**A target bulk modulus among crystals that contain lithium**

We have 11 crystals that contain lithium and want the one whose bulk modulus is 48.0 GPa, within 3.0 GPa. Each candidate gets its own SevenNet-l3i5 calculation in SevenNet, one after another. Here is the formation energy for each candidate, taken from earlier calculations:

| candidate | structure | formation energy (eV/atom) |
|---|---|---|
| Li2Sn2C3 | R3m | 0.78 |
| LiLaTa2O6 | P4/mmm | -2.71 |
| Sr2Li2AlSn | P6_3mc | -0.31 |
| Li4ZrS3O | Cmc2_1 | -1.60 |
| LiTaGeO5 | Pnma | -2.32 |
| LiGa2CuSe4 | I-4 | -0.70 |
| Li2TaNbO6 | R3 | -2.59 |
| LiTaNbAgO6 | R3 | -2.21 |
| Li2NbBiS6 | R-3 | -0.58 |
| LiHf2BiO6 | R3 | -2.70 |
| LiAlSi | P4/nmm | -0.16 |

Earlier results for crystals that contain lithium show that a higher formation energy mostly goes with a lower bulk modulus, and we use that to pick the next candidate. Beginning with Li2NbBiS6, we get a bulk modulus of 21.7 GPa. The value is too low. The next choice is therefore Li4ZrS3O, which has a lower formation energy of -1.60 eV/atom, and its result is 39.9 GPa. Following a straight line through the last two results lands at a formation energy near -2.05 eV/atom. LiTaNbAgO6, at -2.21 eV/atom, is the nearest remaining match, and it gives 90.3 GPa. If you put the results up on the board next to the rule that guided the search, they say the formation energy of the crystal we are looking for ought to lie between -2.21 eV/atom and -1.60 eV/atom. When we check the candidates we have not tried yet, though, none of them lands in that range. The nearest result was 39.9 GPa, which came from Li4ZrS3O.